This section determines the biaxial strain in the (001) plane for which Sc5AlInN7 (Cm) has a minimum direct gap of 1.473 eV, with a tolerance of 0.009 eV. The calculations were done with GPAW 26.7.0 at the r2SCAN level. Only the settings -2.4, -1.6, -0.8 and 0 % can be run.

The first run, at 0 %, gives 1.522 eV. The first run used a setting at one end of the range, and its result was too high. Only settings on one side of it remain, so −0.8 % is run next. It gives 1.469 eV. This is within the tolerance, and the search ends. By interpolation between the calculated points, exactly 1.473 eV corresponds to roughly −0.740 %.